At which biaxial strain in the plane normal to [111] does TaC (rock salt) have a shortest interatomic distance of 2.276 Å, within 0.003 Å? The calculations below, done with r2SCAN in the unnamed code, answer this. The available settings for runs are -1.86, -0.13, 0, +1.73, +2.94 and +4.61 %, and no others.

At 0 %, the first run gives 2.231 Å. The value so far is too low. Since stretching a crystal usually moves its atoms apart, the next run was +2.94 %, which gave 2.260 Å. The linear estimate from the last two runs is about +4.56 %. The closest setting available is +4.61 %, giving 2.278 Å. This lies within the tolerance of the target, which ends the search.